One at a time, 11 crystals of space group Pnma are calculated with PET-MAD-S 1.6 in UPET 0.3.1 until one reaches a shear modulus of 84 GPa, within 3 GPa.

Earlier calculations give the volume per atom of each candidate:

| candidate | volume per atom (Å³) |
|---|---|
| RbTlTe | 42.390 |
| HfPtSi | 16.003 |
| TiPtSi | 14.800 |
| AgSbS2 | 24.040 |
| LaSeBr | 27.962 |
| CsAlH4 | 19.545 |
| RbBaI3 | 47.231 |
| SrSi2 | 25.788 |
| CuAsS2 | 19.837 |
| AgSbS | 26.953 |
| HfTaSi | 17.422 |

For crystals of space group Pnma, earlier results show volume per atom and shear modulus mostly moving in opposite directions. A larger volume per atom therefore points to a lower shear modulus.

The first run, on CsAlH4, yields 4 GPa. Since the result lies below the target, TiPtSi comes next, with a smaller volume per atom of 14.800 Å³. Its value is 84 GPa. This is the crystal the search was looking for.